## Biaxial strain in its plane and the ionisation energy of Ge2SeS (single layer)

The biaxial strain in its plane is varied until the calculated ionisation energy of Ge2SeS (single layer) comes within 0.1 eV of 4.7 eV. All runs use PBE in Quantum ESPRESSO. No settings other than -2.4, -1.2, 0, +1.2 and +2.4 % are accessible to calculation.

Starting at +2.4 %, the calculation gives 5.0 eV. At the limit of the range the value obtained was higher than required. The search therefore moves inward to 0 %, for which the calculation gives 4.7 eV. This satisfies the tolerance. In total the search comprised two runs.